The electron affinity of TiSn2Se6 (single layer) was to be brought to 5.73 eV, within 0.01 eV, by choosing the biaxial strain in its plane. Each run used PBEsol in GPAW. The calculations used structures relaxed beforehand with r2SCAN. Runs were possible only at 0, +1, +2 and +4 %.

The search started at 0 %, which gave 5.65 eV.

The search opened at an extreme setting. The value there was under the target, so the next run moved inward to +2 %, which yielded 5.73 eV. The tolerance was met at this point, and the search for 5.73 eV was complete.